At what pressure is the density of SiO2 (P6_322) equal to 2.271 g/cm³, within 0.020 g/cm³? BLYP calculations in Quantum ESPRESSO give the answer. The search is limited to 0, 2, 4, 6 and 8 GPa, as runs at other settings are not possible.

The search starts at 0 GPa, with a result of 1.994 g/cm³. The current value is too low. It is known that pressure raises the density. This points to 4 GPa, and the run there gives 2.197 g/cm³.

A straight line through the two latest runs points to about 5.5 GPa. The run at 6 GPa, closest to it, gives 2.278 g/cm³. This meets the target of 2.271 g/cm³ within the tolerance, and the search ends after three runs.